**Finding a crystal with a chosen minimum direct gap among crystals of four elements**

Target: a minimum direct gap of 3.4 eV, within 0.3 eV. Candidates: 10 crystals of four elements. I calculate them one by one with PBE+D3(BJ), in CP2K. The structures were relaxed beforehand with r2SCAN. The mean atomic mass of each candidate is already known:

| candidate | mean atomic mass (u) |
|---|---|
| Ga3In4AsP6 (Cm) | 66.37 |
| Sr2MgSn2O7 (P-42_1m) | 45.75 |
| Rb2NaAlF6 (Fm-3m) | 33.49 |
| MgAlInO4 (Imma) | 32.87 |
| MgCd2HgTe4 (Cm) | 120.01 |
| SrBiClO2 (Cmcm) | 72.81 |
| Cs2NaAlF6 (Fm-3m) | 42.98 |
| Sr2MgSi2O7 (P-42_1m) | 30.64 |
| Sr2MgPb2O7 (P-42_1m) | 60.49 |
| MgCd2HgSe4 (Cm) | 95.70 |

My choice follows earlier results for crystals of four elements, in which the minimum direct gap is mostly smaller where the mean atomic mass is higher.

I start with Cs2NaAlF6. Its minimum direct gap comes out at 7.1 eV.

Too high. Moving to a higher mean atomic mass, the next choice is MgCd2HgSe4 (95.70 u), which yields 0.6 eV.

A linear estimate gives a mean atomic mass of about 72.99 u. Among the remaining candidates, SrBiClO2 is closest with 72.81 u. It gives 3.5 eV.

So this is the one, and I stop here.